There are 11 crystals of space group Cm to choose from. The aim is a band gap of 0.760 eV, within 0.080 eV. Candidates are calculated one after the other with rSCAN in GPAW. Before these calculations, all structures were relaxed with PBEsol.

The mean atomic mass requires no new calculation. The table shows it for every candidate.

\begin{tabular}{lr}
\hline
candidate & mean atomic mass (u) \\
\hline
GaIn5As3P3 & 80.13 \\
Al2GaP3 & 36.10 \\
AlGaInSb3 & 96.13 \\
In6SbAs5 & 98.77 \\
Al2Ga2SbAsP2 & 56.51 \\
SiGe3Pb2 & 110.06 \\
Al2GaIn3N6 & 46.02 \\
KPH2SO3 & 19.02 \\
AlGa5P6 & 46.79 \\
Si3Ge2 & 45.90 \\
Al3Ga2InSb6 & 88.81 \\
\hline
\end{tabular}

We draw on earlier results for crystals of space group Cm. In these, a higher mean atomic mass usually comes with a smaller band gap. The search is guided accordingly.

The search starts with KPH2SO3, which gives 5.275 eV. The value is too high. A higher mean atomic mass is called for, so SiGe3Pb2 comes next (110.06 u). The result is 0.000 eV. Drawing a straight line through the last two points, we expect the target at a mean atomic mass of roughly 96.94 u. We take AlGaInSb3 (96.13 u), the nearest remaining. The result is 0.746 eV. The search is complete after three runs. This is the crystal sought.